At which pressure does the mean nearest-neighbour distance of Bi2AsSeCl (I-4m2) reach 2.993 Å, within 0.001 Å? r2SCAN calculations in VASP answer this. You can run the calculation at 0, 0.5, 1 and 2 GPa, but at no other setting.

We start at 0 GPa and obtain 3.001 Å.
The current result is too high. Because pressure usually brings the atoms closer together, the step goes to 0.5 GPa. It gives 2.993 Å.
That meets the target 2.993 Å within the tolerance. Search complete after two runs.